Finding the pressure that gives BN (zinc blende) a chosen maximum zone-centre phonon frequency without LO shift

Problem: find the pressure for which the calculated maximum zone-centre phonon frequency without LO shift of BN (zinc blende) lies within 3 cm⁻¹ of 1050 cm⁻¹. Method: PBEsol, in ABINIT 10.8.3. Only the following settings are available for runs: 0, 4, 8, 12 and 16 GPa.

The first run, at 8 GPa, gives 1074 cm⁻¹. The value is above the target. With only one run we do not yet know the direction, so we try 4 GPa and obtain 1062 cm⁻¹. Drawing a straight line through the last two results, we expect the target near 0.0 GPa. We run at 0 GPa, the closest setting available, and obtain 1048 cm⁻¹. That is within the tolerance, and the search is complete.

It helps to see all the runs together. The table gives them in the order in which they were done.

| pressure (GPa) | max. phonon at Γ, no LO shift (cm⁻¹) |
|---|---|
| 8 | 1074 |
| 4 | 1062 |
| 0 | 1048 |